We searched 10 crystals that contain magnesium for a formation energy of -2.4319 eV/atom (within 0.0900 eV/atom). The formation energy of each candidate was computed in turn with PBE in VASP 6.6.1. The table below gives the mean atomic mass of each candidate, which is known beforehand.

| candidate | structure | mean atomic mass (u) |
|---|---|---|
| BaMgMnSn2 | P4/nmm | 90.80 |
| Mg4Zr2SiSnN8 | P1 | 33.66 |
| SrMg | CsCl type | 55.96 |
| MgSiO3 | Pnma | 20.08 |
| MgHfCu2S4 | P-3m1 | 57.27 |
| MgZn4CdO6 | R3 | 41.19 |
| Mg2NiCu | P6_3mc | 42.71 |
| MgAg3 | Cu3Au type | 86.98 |
| Cs2Mg5V2Sn | I4/mmm | 60.79 |
| SrLi8MgB4O12 | P2/m | 15.49 |

Earlier results for crystals that contain magnesium show that those with a higher mean atomic mass mostly have a higher formation energy, and we use this to guide the choice among them.

First in line is MgHfCu2S4. Its formation energy is -0.7691 eV/atom.

Since the value is too high, the next candidate should have a lower mean atomic mass. We chose SrLi8MgB4O12, with 15.49 u, and found -2.4128 eV/atom.

That result lies within the tolerance, which makes this crystal the one sought. The search took two runs in total.